This search looks for the share of Te replaced by Se that gives BaTe (rock salt) a volume per atom of 39.2 Å³, within 0.3 Å³. Each run is a calculation with PBE+D4 in VASP. The calculations could be run only at 0, 25, 50, 75 and 100 %.

The search begins at 0 %, which gives 42.3 Å³.

Starting at one end of the range gave a value above the target. The search can now only go in one direction. It continues with 50 %. The result there is 39.3 Å³.

That is within the tolerance, so the search ends here.